Question: which of 10 crystals that contain silver has a density of 5.27 g/cm³, within 0.20 g/cm³? We calculate the density one candidate at a time, using PBE in GPAW. Each candidate comes with a known mean atomic mass, shown here.

| candidate | mean atomic mass (u) |
|---|---|
| ZrCuAgS3 (Cmcm) | 60 |
| Rb2KCr2AgO8 (P-3m1) | 39 |
| Ag5PdSn2 (Pmm2) | 110 |
| Ag3Sn (Cu3Au type) | 111 |
| GaAgTe2 (I-42d) | 108 |
| Mn2InAgTe4 (I-42m) | 105 |
| Ag2BrCl (Imma) | 83 |
| Cu7AgO4 (C2/m) | 51 |
| Zn2AgAu (Heusler) | 109 |
| TiTl2AgF6 (Fm-3m) | 68 |

For crystals that contain silver, earlier results link mean atomic mass and density. A higher mean atomic mass usually means a higher density. The choice follows that link.

Candidate 1 is Ag5PdSn2. It gives 9.77 g/cm³.

This is too high. So we pick a crystal with a lower mean atomic mass: ZrCuAgS3, at 60 u. It gives 5.28 g/cm³.

The result is close enough to the target. So this crystal is the one we wanted.